The question is which of 11 crystals that contain yttrium has a longitudinal speed of sound of 6.78 km/s, within 0.20 km/s. The longitudinal speed of sound is calculated for one candidate at a time with LDA in GPAW. The following table shows the volume per atom for each candidate. The values come from earlier calculations.

<table>
<tr><th>candidate</th><th>structure</th><th>volume per atom (Å³)</th></tr>
<tr><td>NaYF4</td><td>R-3m</td><td>12.81</td></tr>
<tr><td>Y3AgIr2</td><td>P-3m1</td><td>19.71</td></tr>
<tr><td>Y4PS3</td><td>Pm-3m</td><td>20.19</td></tr>
<tr><td>YNi2</td><td>cubic Laves</td><td>14.17</td></tr>
<tr><td>YSc3Pt4Sb4</td><td>P-43m</td><td>20.92</td></tr>
<tr><td>Y4P3S</td><td>Pm-3m</td><td>21.01</td></tr>
<tr><td>YAlIn2N4</td><td>P2/m</td><td>11.71</td></tr>
<tr><td>YB2</td><td>P6/mmm</td><td>11.52</td></tr>
<tr><td>YScAlN3</td><td>P3m1</td><td>10.93</td></tr>
<tr><td>Y2Ni2SiTe</td><td>R3m</td><td>18.68</td></tr>
<tr><td>Y2InN3</td><td>P-3m1</td><td>13.27</td></tr>
</table>

For crystals that contain yttrium, the volume per atom and the longitudinal speed of sound tend to move in opposite directions. A larger volume per atom usually means a lower longitudinal speed of sound. The search uses this pattern.

1. Candidate one is Y4P3S. The calculated value is 6.37 km/s.
2. The result falls short. Next comes Y3AgIr2, with a smaller volume per atom of 19.71 Å³. The calculation gives 4.21 km/s.
3. The result for Y3AgIr2 moved away from the target. This runs against the rule of thumb. So the volume per atom is not all that counts. The search goes on. A result that is too low calls for a smaller volume per atom. The candidate NaYF4 has 12.81 Å³. It yields 5.35 km/s.
4. The target is higher. Hence YScAlN3 is tried, whose volume per atom is smaller at 10.93 Å³. Its value is 8.75 km/s.
5. The linear estimate from the last two results is a volume per atom of roughly 12.02 Å³. YAlIn2N4, with 11.71 Å³, is the closest of those left, and its result is 6.82 km/s.

This crystal is the one that was looked for.